The runs below seek the share of Se replaced by Te at which CdSe (zinc blende) has a maximum zone-centre vibration frequency of 157.62 cm⁻¹, within 2.00 cm⁻¹. All of them were carried out with PET-MAD-S 1.6 in UPET. Runs can be carried out at 0, 25, 50, 75 and 100 % and at no other settings.

The first run, at 100 %, gives 138.99 cm⁻¹.

The search began at one end of the settings, where the result turned out too low. Only one direction was left open after that, and the following run, at 75 %, gave 156.73 cm⁻¹. The result falls within the tolerance around the target 157.62 cm⁻¹, which ended the search after two runs.